A band gap of 0.78 eV, within 0.06 eV, is targeted for HfS2 (CdI2 type) by varying the pressure. All runs were made in the unnamed code with r2SCAN+D3(BJ). The available settings are limited to 0, 2, 4 and 8 GPa.

Starting at 8 GPa, the result is 0.60 eV. A result that is too low at the edge of the range leaves only one direction open. Accordingly, 4 GPa was chosen next, giving 0.90 eV. The search ends without a match. The settings 4 GPa and 8 GPa are neighbours and bracket the target of 0.78 eV, yet both results lie outside the tolerance. 4 GPa comes closest, giving 0.90 eV, and linear interpolation places the target at about 5.6 GPa.